### The work function of films that contain copper and the selection of a candidate

Calculations with PBE in VASP are used, one candidate at a time, to find which of 12 films that contain copper has a work function of 4.734 eV to within 0.070 eV.

Values of the mean nearest-neighbour distance, known from earlier calculations, are collected below for all candidates.

| candidate | crystal structure | film | mean nearest-neighbour distance (Å) |
|---|---|---|---|
| K2CuAs(010) | Cmcm | 15.2 Å | 2.81 |
| YCu(110) | – | 7 Å, Y at the surface | 2.93 |
| InNiCu(11-20) | P3m1 | 6.3 Å | 2.59 |
| ZrInCuBi(100) | P4/nmm | 6.3 Å | 2.87 |
| Zr2CuOs(110) | P4/mmm | 4.6 Å | 2.65 |
| CoCu(100) | C2/m | 16.5 Å | 2.44 |
| MgCu2O3(010) | Pmmn | 19.0 Å | 1.96 |
| Al3InCu(001) | – | 12 Å, In at the surface | 2.67 |
| Cu2As(001) | P4/nmm | 17.8 Å | 2.53 |
| ZnNiCuPt(110) | Pmm2 | 8.7 Å | 2.57 |
| CoNiCu(110) | I4mm | 5.3 Å | 2.45 |
| TiCuSb(11-20) | P6_3/mmc | 9.0 Å | 2.68 |

Within films that contain copper, earlier results show that the work function is mostly smaller where the mean nearest-neighbour distance is larger. This tendency guides the selection. The first candidate is TiCuSb(11-20), with a work function of 4.186 eV. The result is too low, so the next candidate should have a smaller mean nearest-neighbour distance: Cu2As(001), at 2.53 Å, which gives 4.746 eV. This crystal is therefore the one that was sought.